Identifying, among crystals of space group I4_1md, a crystal with a specified heat capacity at 300 K

Which of 12 crystals of space group I4_1md has a heat capacity at 300 K of 23.04 J/(K·mol of atoms), to within 0.30 J/(K·mol of atoms)? To answer this, the heat capacity at 300 K is calculated with PET-OMAD-S in UPET for one candidate at a time. Previous calculations supply the following values of the volume per atom for the candidates.

| candidate | volume per atom (Å³) |
|---|---|
| TaN | 10.7 |
| NbP | 15.6 |
| TaAs | 17.1 |
| WP | 14.3 |
| HfSnO4 | 12.3 |
| RuSiO4 | 9.1 |
| NbN | 10.7 |
| MoP | 14.2 |
| SiGeO4 | 8.6 |
| MoAs | 15.9 |
| NbAs | 17.2 |
| LaAlGe | 22.9 |

The choice is guided by a trend in earlier results for crystals of space group I4_1md: those with a larger volume per atom mostly show a higher heat capacity at 300 K. The first calculation, for LaAlGe, gives a heat capacity at 300 K of 24.15 J/(K·mol of atoms). The result lies above the target. A candidate with a smaller volume per atom is therefore selected, namely NbAs, at 17.2 Å³, and its calculation yields 23.29 J/(K·mol of atoms). This identifies the crystal sought, and the search concludes after two runs.